This search covers 16 crystals of space group P3m1. The goal is a minimum direct gap of 0.641 eV, within 0.060 eV. Candidates are calculated one at a time with WC in Quantum ESPRESSO 7.5. These calculations start from structures relaxed with r2SCAN.

The table below lists the candidates with their known mean atomic mass.

| candidate | mean atomic mass (u) |
|---|---|
| BaTiSe3 | 84.4 |
| Al3SbAsP | 51.4 |
| AlBN2 | 16.5 |
| Zn2BeSeS2 | 47.1 |
| B3SbAsP | 43.3 |
| Al2InBN4 | 29.5 |
| BaTiTe3 | 113.6 |
| BePb2SeS2 | 94.4 |
| AlGaInN3 | 42.3 |
| Si3Ge5 | 55.9 |
| Mg5HgS6 | 42.9 |
| MgCdS2 | 50.2 |
| SrAlSiH | 35.9 |
| BeCd2SeS2 | 62.8 |
| AlBP2 | 24.9 |
| Ca3SiSe | 45.5 |

The choice is guided by earlier results for crystals of space group P3m1. In those, the mean atomic mass and the minimum direct gap mostly move in opposite directions. A higher mean atomic mass therefore points to a smaller minimum direct gap. First comes Zn2BeSeS2. The calculated minimum direct gap is 1.820 eV. The last result is too high. We therefore try BaTiSe3, whose mean atomic mass of 84.4 u is higher. This gives 0.606 eV. The tolerance is met. We have found the crystal we were looking for.